### Finding a target onset of strong absorption in crystals of four elements

The task is to find, among 10 crystals of four elements, a crystal with an onset of strong absorption of 3.128 eV, give or take 0.070 eV. We compute the candidates one by one with mBJ in VASP. All crystal structures had been relaxed with r2SCAN before these calculations.

Earlier calculations provide the following values of band gap for the candidates.

| candidate | structure | band gap (eV) |
|---|---|---|
| CaAu2SiS4 | I222 | 1.8 |
| AlGa4In3P8 | Pm | 1.8 |
| AlGa4In3N8 | Pm | 1.9 |
| Mg4ZnHgO6 | P-3m1 | 2.0 |
| Y2TaNbO8 | P2 | 4.3 |
| TaNbIn2O8 | P2 | 4.5 |
| MgAg2GeSe4 | I-4 | 1.5 |
| Ga2TeSeS | Cc | 2.6 |
| Al2TeSeS | Cc | 3.2 |
| CaAg2SiS4 | I222 | 1.6 |

Among crystals of four elements, band gap and onset of strong absorption mostly rise together: a larger band gap tends to mean a higher onset of strong absorption. This guides our choice. The search begins with MgAg2GeSe4. The result is 2.209 eV. Too low. Next is Al2TeSeS, whose band gap is larger, at 3.2 eV. The result is 3.483 eV. A straight line through the last two results puts the target at a band gap of about 2.7 eV. Of the remaining crystals, Ga2TeSeS comes nearest (2.6 eV). It gives 3.132 eV. This crystal is the one we were looking for.